An elastic constant C13 target and a screen of crystals of space group R-3m that contain molybdenum

Among 12 crystals of space group R-3m that contain molybdenum, which one reaches an elastic constant C13 of 203 GPa, within 6 GPa? Candidates are calculated one by one with MACE-MPA-0 in MACE.

Here is the formation energy for each candidate, taken from earlier calculations:

```
candidate	formation energy (eV/atom)
TiMoN2	-0.9833
CrMoN2	-0.2868
TiMo3	-0.1137
Fe3Mo3Sn2	0.1958
Cu7Mo6	0.1806
RuMoN2	0.2663
Mo3Sb2	0.1650
AgMo	0.5436
Nb2V2MoC5	-0.3368
NbMo3	-0.0662
Zr4MoN5	-1.4239
Zn12WMo	-0.0009
```

To pick the next candidate, it helps that earlier results for crystals of space group R-3m that contain molybdenum show the elastic constant C13 mostly falling as the formation energy rises: a higher formation energy tends to mean a lower elastic constant C13. Starting with AgMo, the result is 83 GPa. That is too low, so a crystal with a lower formation energy comes next: Nb2V2MoC5, whose formation energy is -0.3368 eV/atom. It gives 248 GPa. Based on a straight line through the previous two results, a formation energy of about -0.0967 eV/atom should do it. That makes TiMo3 (-0.1137 eV/atom) the best choice left, and it gives 199 GPa. Close enough: this is the crystal that was wanted.